At which strain along [010] under uniaxial stress does the uniaxial stress of ScNbFe2Mo2 (Imm2) come to −1.09 GPa, within 0.20 GPa? The search answers this with PBE calculations in SIESTA. Calculations are available only at -1, -0.5, +0.5 and +1 %.

At +1 %, the first run gives 2.51 GPa.

A result that is too high calls for a change of setting. The change is chosen because more stretching needs more tensile stress. −0.5 % is taken next. It yields −1.04 GPa. This is within the tolerance. The search ends here.